## Matching a required minimum optical phonon frequency within crystals of space group I-42d

Among 9 crystals of space group I-42d, one with a minimum optical phonon frequency of 56.40 cm⁻¹ (tolerance 2.00 cm⁻¹) is sought. The minimum optical phonon frequency is calculated candidate by candidate using PET-MAD-S 1.6 in UPET.

Earlier calculations give the following mean nearest-neighbour distance for the candidates:

| candidate | mean nearest-neighbour distance (Å) |
|---|---|
| ZnSiP2 | 2.28 |
| ZnSnP2 | 2.42 |
| ZnSnAs2 | 2.50 |
| CuSbN2 | 2.04 |
| AlAgTe2 | 2.67 |
| SiGe2Sn | 2.47 |
| AgBO2 | 1.72 |
| ScInN2 | 2.12 |
| ZnSnSb2 | 2.69 |

In earlier results for crystals of space group I-42d, those with a larger mean nearest-neighbour distance have mostly had a lower minimum optical phonon frequency. This trend, which holds for crystals of space group I-42d, is used to guide the choice.

The search starts with CuSbN2, which gives 69.08 cm⁻¹. Too high, so ScInN2 is chosen next for its larger mean nearest-neighbour distance of 2.12 Å. Its result is 139.15 cm⁻¹. ScInN2 goes against the expected trend, moving the result away from the target. Other factors besides the mean nearest-neighbour distance must matter. As the result is too high, the search moves to a larger mean nearest-neighbour distance, choosing ZnSnSb2 (2.69 Å). This gives 56.84 cm⁻¹. This crystal is therefore the one that was looked for, and no further candidates need checking.